# Volume per atom of LiMg7 (P-6m2) as a function of biaxial strain in the (0001) plane

The aim is to find the biaxial strain in the (0001) plane at which the volume per atom of LiMg7 (P-6m2) reaches 22.308 Å³, within 0.020 Å³. This is determined with MEAM calculations in LAMMPS. Runs are available at -1.5, -1, -0.5 and 0 % and at no intermediate or further settings.

The first run, at 0 %, gives 22.780 Å³. The result so far is too high. Since stretching a crystal usually gives it more volume, the next run used -1 %, which gave 22.468 Å³. A linear estimate from the last two results gives about -1.51 %. The closest setting that can be used is -1.5 %, and it gives 22.310 Å³. This is sufficiently close to the target of 22.308 Å³, so the search ends after three runs.